ZrO2 (fluorite): finding the pressure that gives the wanted mean nearest-neighbour distance

Using PBE in VASP 6.6.1, I searched for the pressure at which ZrO2 (fluorite) has a mean nearest-neighbour distance of 2.198 Å, within 0.001 Å. The available runs are at 0, 3, 6 and 9 GPa, and computing at any other setting was not possible.

Starting at 3 GPa, the result is 2.207 Å.
So far the result is too high, and pressure usually brings the atoms closer together. That points to 9 GPa, and running it gave 2.190 Å.
Linearly, the last two runs point to about 6.2 GPa. I used 6 GPa, the nearest setting, and got 2.198 Å.
With that, the target is met within tolerance and no further runs are needed.